Out of 14 films with (11-20) faces, we look for a crystal whose surface energy comes to 1.045 J/m², allowing 0.070 J/m². Its surface energy is computed candidate by candidate with PET-OMAD-S in UPET. The mean nearest-neighbour distance of every candidate is already known from earlier calculations, as the following table shows.

```
candidate,crystal structure,film,mean nearest-neighbour distance (Å)
Cd2Pb3Te2S3(11-20),R3m,6.3 Å,2.6883
MgSiN2(11-20),P3m1,7.7 Å,1.7713
Ga3Sb2As(11-20),P3m1,8.6 Å,2.5413
Pd2PtBi3(11-20),R-3c,3.7 Å,2.7374
SnGeSiC(11-20),P3m1,5.6 Å,2.0444
BaAgBi(11-20),P6_3/mmc,4.9 Å,2.9382
Al2Ga3P5(11-20),R3m,3.9 Å,2.2869
SrPbCl4(11-20),R-3m,10.0 Å,2.8240
TiMoC(11-20),P3m1,6.0 Å,2.0349
InAg(11-20),P3m1,7.8 Å,2.7803
ZnCd3HgTe5(11-20),R3m,6.9 Å,2.7211
Si3Ge4C(11-20),P3m1,5.7 Å,2.2066
MoN(11-20),WC type,8.6 Å,2.0958
AlSb(11-20),wurtzite,10.9 Å,2.6423
```

In earlier results for films with (11-20) faces, a larger mean nearest-neighbour distance has mostly been accompanied by a lower surface energy. We use this trend to decide which of the candidates to examine.

1. The search begins with AlSb(11-20), which yields 0.560 J/m².
2. Because the last value is too low, the next candidate should have a smaller mean nearest-neighbour distance. Al2Ga3P5(11-20), at 2.2869 Å, is chosen and yields 0.774 J/m².
3. From the last two points, a straight line reaches the target at a mean nearest-neighbour distance of about 1.8368 Å. We therefore calculate MgSiN2(11-20), whose mean nearest-neighbour distance of 1.7713 Å is closest, and obtain 1.012 J/m².

Because this result meets the target of 1.045 J/m² within the tolerance, this crystal is the one the search was after.